The aim of this search is a volume per atom of 17.357 Å³ within 0.600 Å³ among 11 crystals of two elements. The volume per atom of each candidate was calculated individually with rev-vdW-DF2 in CP2K 2026.2.

I used the already known mean atomic masses of the candidates, collected in the following table.

```
candidate   structure  mean atomic mass (u)
SrZn5          P6/mmm                    69
WO2          fluorite                    72
InS          P6_3/mmc                    73
LaPd3      Cu3Au type                   115
PtBi2            Pa-3                   204
InN           WC type                    64
CsF         rock salt                    76
CdPd        CsCl type                   109
TiPd3      Cu3Au type                    92
BP           wurtzite                    21
SnC              Pmma                    65
```

For crystals of two elements, earlier calculations show that the volume per atom mostly rises with the mean atomic mass: a higher mean atomic mass usually comes with a larger volume per atom. This guided my choice. Starting with InN, I obtain 13.659 Å³. Since the result falls short of the target, the next candidate has a higher mean atomic mass. I took TiPd3 (92 u) and obtained 14.892 Å³. To raise the result, I turned to CdPd, which has a higher mean atomic mass of 109 u. Its result is 17.441 Å³. This crystal is therefore the one I was looking for.